It was to be determined at which biaxial strain in the (001) plane the mean nearest-neighbour distance of FeHSe2 (Pnnm) comes to 1.8936 Å within 0.0010 Å. Calculations were performed with VASP at the PBE level. Calculations can be performed only at the following settings: -2, -1, 0, +1 and +2 %.

Initially, 0 % was used, and 1.8886 Å was obtained. A value that is too low has been obtained up to this point. Since stretching a crystal usually moves its atoms apart, the setting +2 % is selected next, and the result is 1.8999 Å. According to a straight line through the last two runs, the target lies at about +0.9 %. The closest setting available, +1 %, gave 1.8940 Å. The tolerance is met, and the search is concluded with three runs in total.